Finding the pressure that gives GeBiSbSe4 (I-4m2) the wanted lattice parameter c

Which pressure gives GeBiSbSe4 (I-4m2) a lattice parameter c of 11.1885 Å, within 0.0200 Å? Calculations with r2SCAN in the unnamed plane-wave code settle this. We pick the answer from 0, 1.5, 3, 4.5 and 6 GPa, because those are the only settings we can run.

Our first run uses 0 GPa and returns 11.4029 Å. The current value is too high. Physics tells us that pressure usually shortens the lattice parameters. On that basis we pick 1.5 GPa next and get 11.2885 Å. A straight line through the last two points meets the target at roughly 2.8 GPa. At 3 GPa, the nearest setting, we get 11.1885 Å. That is close enough to the target of 11.1885 Å, and the search ends.